The task is to find, among 13 films that contain antimony, one whose ionisation energy is 4.561 eV, within 0.050 eV. Candidates are calculated one after another with PBE in CP2K 2026.2. All structures used here come from a prior relaxation with r2SCAN.

The candidates and their band gap, as found in earlier calculations, are these:

```json
[
  {"candidate": "Al7Sb2As5(110)", "crystal structure": "–", "film": "14 Å, Sb at the surface", "band gap (eV)": 0.4},
  {"candidate": "GaIn2Sb2As(11-20)", "crystal structure": "P3m1", "film": "6.6 Å", "band gap (eV)": 0.3},
  {"candidate": "AlIn2SbAs2(11-20)", "crystal structure": "P3m1", "film": "8.6 Å", "band gap (eV)": 1.0},
  {"candidate": "AlGa2Sb3(11-20)", "crystal structure": "P3m1", "film": "8.8 Å", "band gap (eV)": 0.7},
  {"candidate": "Al3SbAs2(11-20)", "crystal structure": "P3m1", "film": "4.1 Å", "band gap (eV)": 1.9},
  {"candidate": "YPtSb(110)", "crystal structure": "half-Heusler", "film": "4.6 Å", "band gap (eV)": 0.2},
  {"candidate": "Ga4SbAsP2(11-20)", "crystal structure": "R3m", "film": "8.1 Å", "band gap (eV)": 1.0},
  {"candidate": "AlGa2InSb4(11-20)", "crystal structure": "R3m", "film": "11.0 Å", "band gap (eV)": 0.6},
  {"candidate": "AlGaIn3Sb5(11-20)", "crystal structure": "R3m", "film": "4.5 Å", "band gap (eV)": 1.2},
  {"candidate": "CaMg2Sb2(10-11)", "crystal structure": "P-3m1", "film": "17.7 Å", "band gap (eV)": 1.0},
  {"candidate": "Al3Ga3Sb2As4(010)", "crystal structure": "Cm", "film": "12.5 Å", "band gap (eV)": 0.6},
  {"candidate": "GaInSb2(11-20)", "crystal structure": "R3m", "film": "6.8 Å", "band gap (eV)": 0.2},
  {"candidate": "ScNiSb(110)", "crystal structure": "half-Heusler", "film": "4.3 Å", "band gap (eV)": 0.4}
]
```

The choice is guided by earlier results for films that contain antimony, where a larger band gap mostly went along with a higher ionisation energy. The calculation for ScNiSb(110), our first candidate, gives an ionisation energy of 3.836 eV. That's too low, so next is a crystal with a larger band gap: AlIn2SbAs2(11-20), at 1.0 eV. It gives 4.848 eV. The linear estimate from the last two results points to a band gap near 0.8 eV. The nearest remaining crystal is AlGa2Sb3(11-20) (0.7 eV), which gives 4.668 eV. The last value is too high. A smaller band gap points to AlGa2InSb4(11-20), at 0.6 eV, which gives 4.543 eV. The result is close enough to 4.561 eV, so we have found the crystal we were after.